**How to tune the lattice parameter a of KLiSe (P4/nmm) through the share of Se replaced by S**

For KLiSe (P4/nmm), we want to find the share of Se replaced by S at which the lattice parameter a comes to 4.321 Å, within 0.009 Å. We answer this with calculations using PBEsol in VASP. To answer this, we work with a short list of settings: 0, 25, 50, 75 and 100 %. No other settings can be used for the runs.

As a starting point we choose 0 %, and the calculation gives 4.457 Å. A value that is too high at an extreme setting narrows the search a good deal: only the settings on one side are left. Following this, we move on to 50 %. The calculation gives 4.371 Å. The last two runs define a straight line, and that line reaches the target near 79 %. The closest setting on offer is 75 %. It gives 4.321 Å. This is close enough to the target of 4.321 Å, so the search ends after three runs.